### The share of Mg replaced by Cd at which Mg3Zn5O8 (Pm) attains a prescribed lattice parameter c

This search seeks the share of Mg replaced by Cd for which the lattice parameter c of Mg3Zn5O8 (Pm) equals 10.82 Å within 0.03 Å. All runs are SevenNet-l3i5 calculations in SevenNet. Only the settings 0, 33.3, 66.7 and 100 % are available for calculation.

A first calculation at 33.3 % gives 11.01 Å. The value lies too high. To find which way to go, the next run is at 0 %, and it gives 10.83 Å. The target is met within the tolerance. The search ends with this run.